This search looks for the strain along [010] under uniaxial stress that gives BiSbTe3 (P2/m) a volume per atom of 33.764 Å³, allowing 0.020 Å³. All runs are done in SIESTA 5.4.2 with vdW-DF-cx. For this search, runs are limited to 0, +1, +2 and +3 %.

At 0 %, the first calculation yields 33.534 Å³. The current value is too low. Since stretching a crystal usually gives it more volume, the next run moves to +2 %, which gives 33.758 Å³. With this result inside the tolerance of the target, the search is complete.